Finding a target effective electron mass among crystals of three elements

Calculations with PBEsol in FLEUR MaX-R8.1, done one candidate at a time, were used to find which of 14 crystals of three elements has an effective electron mass of 1.313 mₑ, within 0.050 mₑ. The structures had been relaxed with PBE beforehand.

Each candidate already has a calculated minimum direct gap from earlier work. These are the values:

| candidate | structure | minimum direct gap (eV) |
|---|---|---|
| Sr4Sb2O | I4/mmm | 1.082 |
| NaLiTe | P4/nmm | 2.167 |
| NaLi7O4 | P-43m | 4.336 |
| AlIn3O6 | Cm | 0.919 |
| YIn4N5 | I4/m | 0.597 |
| ZrCoP | half-Heusler | 1.997 |
| Si3PbC4 | P3m1 | 1.050 |
| ZrSnO4 | Cmmm | 1.927 |
| Ca3Al2N4 | C2/c | 2.478 |
| Pb3SeS2 | I4/mmm | 0.340 |
| Na4LiF5 | I4/mmm | 5.980 |
| MgHgS2 | P3m1 | 0.658 |
| Sr3CdF8 | Pm-3m | 4.727 |
| Sc2GaN3 | Immm | 1.653 |

Earlier results for crystals of three elements show that those with a larger minimum direct gap mostly have a larger effective electron mass. That guides the choice here.

First candidate: Pb3SeS2, with an effective electron mass of 0.136 mₑ.

Since the value is too low, a larger minimum direct gap is needed. Ca3Al2N4, with 2.478 eV, gives 1.299 mₑ.

That is close enough to 1.313 mₑ to be within the tolerance, so this crystal is the one sought.